The question is which biaxial strain in the (11-20) plane brings the volume per atom of AlGa2As2P (P3m1) to 22.237 Å³, within 0.050 Å³. Calculations with r2SCAN in the unnamed code answer it. The set of possible settings is limited to -1.5, -0.75, 0, +0.75 and +1.5 %.

The search starts at 0 %. The result is 21.965 Å³. The value so far is too low. It is known that stretching a crystal usually gives it more volume. This points to +0.75 %. The run there gave 22.210 Å³. The value falls inside the tolerance. The search took two runs in all.